We determine, through calculations with PBE in GPAW 26.7.0, the strain along [0001] under uniaxial stress at which the density of TaNbGaCo3 (P-6m2) equals 10.902 g/cm³ within 0.005 g/cm³. Runs were possible at -2.4, -1.6, -0.8 and 0 % and at no other settings, which limits the question to these points.

The first run, at -0.8 %, gives 10.841 g/cm³. The value so far was too low. Because stretching a crystal usually lowers its density, the next run used -1.6 %, which gave 10.874 g/cm³. Drawing a straight line through the last two results places the target near -2.28 %. The run at -2.4 %, the nearest possible setting, gives 10.904 g/cm³. This meets the target of 10.902 g/cm³ within the tolerance, and the search stops.